# The strain along [11-20] under uniaxial stress at which GaInO3 (R3c) reaches a desired band gap

We look for the strain along [11-20] under uniaxial stress that brings the band gap of GaInO3 (R3c) to 1.641 eV, within 0.004 eV, using PBEsol calculations in ABINIT. We can compute the crystal only at -0.8, 0, +0.8 and +1.6 %.

The search opens at -0.8 % with a result of 1.692 eV. The search starts at an extreme setting, and the value there is too high. That leaves only one direction to go. Setting +0.8 % comes next and yields 1.643 eV. The value falls inside the tolerance around the target, which ends the search after two runs.